### Finding a suitable band gap among crystals that contain carbon

The task is to find which of 10 crystals that contain carbon has a band gap of 1.487 eV, within 0.070 eV. We shall calculate the band gap with rSCAN in VASP, taking one candidate after another.

From earlier calculations we already know the mean nearest-neighbour distance of each candidate:

```
candidate    structure  mean nearest-neighbour distance (Å)
Mg2C3             Pnnm                               1.6663
Tl2CO3        P6_3/mcm                               1.8208
CaC2            I4/mmm                               1.6901
SiC               Iba2                               1.7530
Ti3TlC           Pm-3m                               2.2953
Hf3Ti2Nb2C7       Imm2                               2.2250
Nb3GeSnC3         Pmm2                               2.1591
NbMoCN            P3m1                               2.2036
Nb5C2N3           R-3m                               2.1969
MgScInC2         P-4m2                               2.2894
```

For crystals that contain carbon, earlier results suggest that the band gap is mostly smaller where the mean nearest-neighbour distance is larger. This is our guide in choosing the next candidate.

First, Nb3GeSnC3: the calculation gives 0.000 eV. Since the value is too low, we look for a smaller mean nearest-neighbour distance. Mg2C3 has 1.6663 Å, and its result is 1.977 eV. A straight line through the last two results puts the target at a mean nearest-neighbour distance of about 1.7884 Å. Of the crystals left, Tl2CO3 comes nearest, with 1.8208 Å, and it gives 0.860 eV. Using a linear estimate from the last two results, the target should lie at a mean nearest-neighbour distance of about 1.7341 Å. The nearest candidate left is SiC, at 1.7530 Å, which gives 0.956 eV. Too low. Following the rule of thumb, we move to a smaller mean nearest-neighbour distance and try CaC2 (1.6901 Å), which gives 1.643 eV. Let us take stock after five runs. The results and the rule we followed both point to mean nearest-neighbour distance between 1.6901 Å and 1.7530 Å for the crystal we are looking for. Unfortunately, no untried candidate lies in that window, and so we stop. For the record, CaC2 came closest, with 1.643 eV.